It was to be determined at which biaxial strain in the (100) plane the density of WMo (Cmmm) comes to 14.22 g/cm³ within 0.02 g/cm³. Calculations were performed with VASP 6.6.1 at the r2SCAN level. No runs can be carried out except at 0, +0.8, +1.6 and +2.4 %.

The first run, at +0.8 %, gave 14.52 g/cm³. So far the result is too high. It is known that stretching a crystal usually lowers its density. Accordingly, +1.6 % is chosen as the next setting, and 14.37 g/cm³ is obtained. The last two results, joined by a straight line, place the target at about +2.40 %. At +2.4 %, the nearest setting available, 14.22 g/cm³ was obtained. The tolerance is met, and the search is concluded with three runs in total.

The following table lists every run in the sequence in which it was carried out.

| strain (%) | density (g/cm³) |
|---|---|
| 0.8 | 14.52 |
| 1.6 | 14.37 |
| 2.4 | 14.22 |